**Searching crystals of space group R-3 for a wanted minimum direct gap**

Of 10 crystals of space group R-3, I want the one whose minimum direct gap is 7.3 eV, within 0.2 eV. Calculations with r2SCAN+rVV10 in the unnamed plane-wave code are done for one candidate at a time.

Below, the candidates are listed with their mean nearest-neighbour distance, taken from earlier calculations.

| candidate | mean nearest-neighbour distance (Å) |
|---|---|
| ZnSnO3 | 2.024 |
| MgGeO3 | 1.890 |
| Sc2O3 | 2.053 |
| ZnGeO3 | 1.891 |
| SiSbTe3 | 2.595 |
| Li2NbBiO6 | 1.956 |
| LiNbO3 | 1.931 |
| CdPbO3 | 2.160 |
| MgSiO3 | 1.807 |
| Y2ZnNiO6 | 1.950 |

The choice is guided by earlier results for crystals of space group R-3. In these, crystals with a larger mean nearest-neighbour distance mostly have a smaller minimum direct gap. SiSbTe3 is calculated first and gives 0.7 eV. Too low, so I pick ZnGeO3, whose mean nearest-neighbour distance is smaller at 1.891 Å. Its result is 3.4 eV. The value falls short, so I move to MgSiO3, where the mean nearest-neighbour distance is smaller (1.807 Å). It gives 7.2 eV. That matches the target of 7.3 eV, and the search stops after three runs.